At what pressure does the Fermi velocity of Rh (fcc) come to 6.35 ×10⁵ m/s, within 0.02 ×10⁵ m/s? The runs below, done with PBEsol in CP2K, answer this. I should say that runs are possible at 0, 4, 8 and 12 GPa and at nothing in between.

Starting at 0 GPa, the result was 6.30 ×10⁵ m/s. Next comes 4 GPa, with a result of 6.42 ×10⁵ m/s. The reason for this choice is that the first run, at an end of the available settings, gave a value that was too low, which leaves only one side open. 0 GPa and 4 GPa are neighbouring settings, and the target of 6.35 ×10⁵ m/s lies between their results, but neither comes within the tolerance. The closer of the two is 0 GPa, at 6.30 ×10⁵ m/s. A straight line between the two results would reach 6.35 ×10⁵ m/s at about 1.7 GPa.